The question: at which pressure does the effective hole mass of NaCoO2 (R-3m) reach 4.605 mₑ, within 0.050 mₑ? Calculations with revPBE in GPAW 26.7.0 answer it. Only the settings 0, 5, 15 and 20 GPa are open to us.

At 5 GPa, the first run yields 3.755 mₑ. We are below the target. To learn the direction, a second run is needed. At 20 GPa it gives 3.632 mₑ. The value moved away from the target. We switch to the other side, at 0 GPa, which gives 4.591 mₑ. The result is close enough to 4.605 mₑ. The search is complete after three runs.